The task is to find, among 10 crystals that contain cobalt, a crystal with a density of 7.84 g/cm³, within 0.10 g/cm³. Candidates are calculated one at a time with LDA in VASP.

The table below gives the known mean atomic mass of each candidate.

| candidate | structure | mean atomic mass (u) |
|---|---|---|
| ScCo3B2 | P6/mmm | 40.6 |
| CoS | WC type | 45.5 |
| GaCo | CsCl type | 64.3 |
| Co3Sn2S2 | R-3m | 68.3 |
| HfCo | CsCl type | 118.7 |
| CoO | R-3m | 37.5 |
| CoSi | rock salt | 43.5 |
| AlCo | CsCl type | 43.0 |
| CoSi | P2_13 | 43.5 |
| LaCoO3 | cubic perovskite | 49.2 |

The choice of candidates follows a trend seen in earlier results for crystals that contain cobalt, where a higher mean atomic mass mostly goes with a higher density.

First, HfCo is calculated. Its density is 13.57 g/cm³.

Since the value exceeds the target, a crystal with a lower mean atomic mass is chosen next. This is GaCo, at 64.3 u, which gives 9.60 g/cm³.

A straight line through the last two results puts the target at a mean atomic mass of about 40.2 u. Of the remaining candidates, ScCo3B2 comes nearest (40.6 u) and gives 6.97 g/cm³.

From a straight line through the last two results, the target corresponds to a mean atomic mass of about 48.4 u. The nearest candidate left is LaCoO3, with 49.2 u. It gives 7.89 g/cm³.

This crystal therefore meets the criterion, and the search stops after four runs.